To find which of 10 crystals that contain aluminium has a bulk modulus within 6.00 GPa of 63.82 GPa, I calculated the candidates in turn with MACE-MPA-0, using MACE.

Here is the mean nearest-neighbour distance for each candidate, taken from earlier calculations:

| candidate | mean nearest-neighbour distance (Å) |
|---|---|
| LaScAl2O6 (P4/mmm) | 1.999 |
| Ca2AlAgTe4 (I-42m) | 2.802 |
| Al2In2SbAs2P (P1) | 2.511 |
| LuAl2N3 (Immm) | 2.067 |
| YScAl2O6 (Fm-3m) | 1.989 |
| YbGdAl2O6 (P-3m1) | 1.945 |
| AlGe2Sn (Pmm2) | 2.749 |
| TaAlPb2O6 (P4/mmm) | 2.116 |
| Lu2ScAlO6 (P4/mmm) | 2.027 |
| MgAl4CuO8 (F-43m) | 1.938 |

Earlier results for crystals that contain aluminium show that those with a larger mean nearest-neighbour distance mostly have a lower bulk modulus, so I used that to guide my choice.

1. The first crystal I calculated was LuAl2N3, which gave 228.59 GPa.
2. That was too high. I tried Ca2AlAgTe4 next, with a mean nearest-neighbour distance of 2.802 Å, which is larger, and found 32.26 GPa.
3. Joining the last two results with a straight line, I expected the target at a mean nearest-neighbour distance of roughly 2.684 Å. So I took AlGe2Sn (2.749 Å) and got 63.99 GPa.

So this is the crystal I was looking for, and I stopped after three runs.